For CuAgPdSn (R3m), we vary the pressure and calculate the density with PET-OMAD-S in UPET until it meets 11.009 g/cm³, within 0.040 g/cm³. The available runs cover 0, 3, 6, 9 and 12 GPa and no other settings.

Starting at 0 GPa, the calculation gives 10.351 g/cm³. Because pressure raises the density, a result that is too low points to 6 GPa as the next setting. That run gives 10.819 g/cm³. A straight line through the last two runs reaches the target at about 8.4 GPa. The nearest available setting is 9 GPa, which gives 11.022 g/cm³. With 11.022 g/cm³ at 9 GPa, the result falls within tolerance, and the search stops after three runs.